# Finding the biaxial strain in the (001) plane that gives GaSb (zinc blende) the wanted volume per atom

For GaSb (zinc blende), we look for the biaxial strain in the (001) plane at which the volume per atom comes to 29.149 Å³, allowing 0.060 Å³ either way. We use PBEsol in GPAW 26.7.0 for each calculation. The available settings are -2, -1, 0, +1 and +2 %, and runs can only be done at these values.

The calculation at 0 % comes first and gives 28.537 Å³. The current result is too low. We can use what we know, namely that stretching a crystal usually gives it more volume, to pick +1 % as the next setting. It gives 28.848 Å³. If we draw a straight line through the last two results, it hits the target at about +2.0 %. We run the nearest available setting, +2 %, and get 29.141 Å³. Good, that lies within the tolerance of the target value. The search ends here.